We searched 10 crystals of four elements for a band gap of 0.98 eV (within 0.04 eV). The band gap of each candidate was computed in turn with LDA in FLEUR. The geometries used throughout were relaxed beforehand with r2SCAN, a different method from the one used for the properties. Below, the candidates are listed together with their known mean atomic mass.

```
candidate   structure  mean atomic mass (u)
HgPb2TeSe2       Immm                   150
Sc2AlGaN4        P2/m                    30
Y2Sc2GaN5        C2/m                    41
InSb2BrO4      P4/mmm                    63
MgZn2SeS2        P3m1                    50
Al4Co2RhRu     I4/mmm                    54
AlInSn4N2       P-6m2                    81
Y3Sc2AlN6        P2/m                    39
InCuSeS          Pmm2                    72
Y2Sc3In3N8         Pm                    48
```

Earlier work on crystals of four elements shows that their mean atomic mass and band gap mostly move in opposite directions: a higher mean atomic mass tends to mean a smaller band gap. This informs our choice.

1. First in line is InCuSeS. Its band gap is 0.00 eV.
2. Being below the target, this calls for a candidate with a lower mean atomic mass. Y3Sc2AlN6, at 39 u, gives 0.16 eV.
3. To bring the result up, we pick a crystal with a lower mean atomic mass, namely Sc2AlGaN4 (30 u), and obtain 0.97 eV.

This is close enough to 0.98 eV to satisfy the tolerance, and we take this crystal as the result.